# Finding the biaxial strain in the (11-20) plane at which AuSn (NiAs type) reaches a set volume per atom

The aim is the biaxial strain in the (11-20) plane at which the volume per atom of AuSn (NiAs type) comes to 22.65 Å³, within 0.03 Å³. The runs use PBEsol in the unnamed plane-wave code. Only the settings -1.6, -0.8, 0, +0.8 and +1.6 % can be computed.

Starting at 0 %, the value is 22.53 Å³.

The current value is too low, and stretching a crystal usually gives it more volume. This points to +0.8 % as the next setting. It gives 22.65 Å³.

This matches the target within the tolerance. The search ends here, after two runs.